Which of 14 crystals that contain zinc has a band gap of 2.27 eV, within 0.20 eV? Candidates are calculated one by one, using SCAN in GPAW 26.7.0. The geometries used here are those obtained from an earlier relaxation with PBE.

Each candidate's mean atomic mass is known in advance, as shown here.

```
candidate           mean atomic mass (u)
MgZn3O4 (Pm)                       35.56
ZnAl2O4 (spinel)                   26.19
ZnCd3Se2S2 (P3m1)                  78.08
ZnCd3Te4 (P-43m)                  114.13
LiZnFe2As2 (P4mm)                  55.64
ZnS (zinc blende)                  48.72
Mg3ZnO4 (Cmmm)                     25.29
Ba2ZnMoO6 (Fm-3m)                  53.20
ZnCd3Te2Se2 (Cmm2)                101.97
ZnSiP2 (P3m1)                      38.85
MgZn3Se2S2 (P3m1)                  55.31
MgZnO2 (Pmn2_1)                    30.42
BaCaMg2Zn2 (Amm2)                  59.46
Zn2SeS (P3m1)                      60.45
```

Among crystals that contain zinc, a higher mean atomic mass has generally gone with a smaller band gap in earlier results, and the search is steered accordingly. We began with ZnCd3Se2S2, which gives 1.10 eV. This is below the target, so a crystal with a lower mean atomic mass was chosen next: MgZn3Se2S2, whose mean atomic mass is 55.31 u. It gives 2.09 eV. That identifies the crystal sought. The search is complete after two runs.